Target: an effective hole mass of 0.313 mₑ, within 0.070 mₑ. Candidates: 11 crystals that contain boron. Each is calculated in turn with LDA in SIESTA. Relaxation of the structures was done earlier, with PBE. The band gap of each candidate is known from earlier calculations. The table lists them.

| candidate | band gap (eV) |
|---|---|
| ScGa2BP4 (Pm) | 0.536 |
| Ga3BP4 (P-43m) | 1.109 |
| Al3BN4 (P3m1) | 4.428 |
| Al2GaBN4 (Cm) | 3.254 |
| GaInB2N4 (Pm) | 1.931 |
| KBe2BCl2O3 (R32) | 5.334 |
| KBe2BH2O3 (R32) | 4.479 |
| AlInB2N4 (R3m) | 0.962 |
| GaB3P4 (P-43m) | 0.380 |
| Sc2InBN4 (I-4m2) | 0.561 |
| NaLi7B4O10 (P1) | 4.280 |

The choice follows a trend seen in earlier results for crystals that contain boron. There, a larger band gap mostly means a larger effective hole mass.

The search starts with Al3BN4. The result is 0.766 mₑ. Above the target. A smaller band gap is needed, so Al2GaBN4 comes next, with 3.254 eV. Its result is 0.621 mₑ. A straight line through the last two results puts the target at a band gap of about 0.760 eV. Of the candidates left, Sc2InBN4 comes nearest, with 0.561 eV. It gives 0.494 mₑ. The result is above the target. GaB3P4 has a smaller band gap (0.380 eV) and is tried next. It gives 0.247 mₑ. This is the one that was looked for, with the target of 0.313 mₑ met.